### Screening crystals that contain hafnium for a target band gap

Which of 12 crystals that contain hafnium has a band gap of 3.97 eV, within 0.20 eV? We calculate the band gap one candidate at a time with HSE06@PBE in GPAW 26.7.0. Prior relaxation of the structures used PBEsol. The mean atomic mass of each candidate is already known and listed below.

| candidate | structure | mean atomic mass (u) |
|---|---|---|
| HfCdO3 | R3c | 67.78 |
| HfSO | P2_13 | 75.52 |
| MgHfAs2 | I-42d | 88.16 |
| La4Zr2HfO12 | R-3 | 58.35 |
| MgHfO3 | cubic perovskite | 50.16 |
| HfPtSi | half-Heusler | 133.89 |
| Zr2HfGeO8 | I-4 | 46.80 |
| Zr2HfSnSe8 | I-4 | 92.62 |
| HfGeSn2P4 | Cm | 76.55 |
| Sr2ZrHfO6 | P4/mcc | 54.09 |
| HfTeO4 | Cmmm | 61.68 |
| HfPdSn | half-Heusler | 134.54 |

Earlier results for crystals that contain hafnium show that a higher mean atomic mass mostly goes with a smaller band gap, which guides the choice of candidates.

Starting with La4Zr2HfO12, we obtain a band gap of 6.01 eV.

The value is too high. Next comes MgHfAs2, with a higher mean atomic mass of 88.16 u, giving 1.84 eV.

From a straight line through the latest two points, the target corresponds to a mean atomic mass of about 72.93 u. We calculate HfSO (75.52 u), the closest match, and obtain 4.10 eV.

With the target of 3.97 eV met, this crystal is the one sought, found after three runs.